### Finding the pressure that gives Ba2TaBiO6 (R-3) a chosen density

This section determines the pressure that brings the density of Ba2TaBiO6 (R-3) to 8.53 g/cm³ within 0.03 g/cm³. The calculations use PBEsol in SIESTA. The setting must come from the list 0, 3, 6, 9 and 12 GPa, as these are the only values at which a run is possible.

We start the search at 0 GPa, which gives 8.04 g/cm³.

The value so far is too low. Since pressure raises the density, the next run moves to 3 GPa, which gives 8.21 g/cm³.

A linear estimate from the last two runs places the target near 8.6 GPa. We run at 9 GPa, the closest available setting, and obtain 8.53 g/cm³.

Here the result reaches the target of 8.53 g/cm³ within the tolerance, and the search ends.

All runs from the preceding discussion appear in the table below in the order of their execution.

| pressure (GPa) | density (g/cm³) |
|---|---|
| 0 | 8.04 |
| 3 | 8.21 |
| 9 | 8.53 |